**Which biaxial strain in the (001) plane gives Cs2LiAsI6 (P4/mmm) the wanted density**

Search for Cs2LiAsI6 (P4/mmm): at what biaxial strain in the (001) plane is the density equal to 4.387 g/cm³, within 0.009 g/cm³? Each run is a PET-MAD-S 1.6 calculation in UPET. Runs are available only at 0, +1, +2 and +3 %.

The search starts at 0 %. The result is 4.560 g/cm³. The value so far is too high. Since stretching a crystal usually lowers its density, the next setting is +2 %. It gives 4.440 g/cm³. A straight line through the last two runs reaches the target at about +2.9 %. The nearest setting available is +3 %. It gives 4.383 g/cm³. This meets the target of 4.387 g/cm³. No further runs.